At which biaxial strain in the (0001) plane does the maximum zone-centre phonon frequency without LO shift of Mg2AsCl (P3m1) come to 339 cm⁻¹, within 1 cm⁻¹? Calculations with PBEsol in VASP answer this. The set of permitted settings is -2.4, -1.2, 0, +1.2 and +2.4 %. Runs outside this set are not possible.

The search starts at 0 %, which gives 332 cm⁻¹. The result is below the target. A second run at +1.2 % is needed to see which way to go, and it gives 329 cm⁻¹. By a linear estimate, the target lies at about -2.8 %. Running at the nearest available setting, -2.4 %, gives 339 cm⁻¹. The result meets the target of 339 cm⁻¹ within tolerance. The search ends after three runs.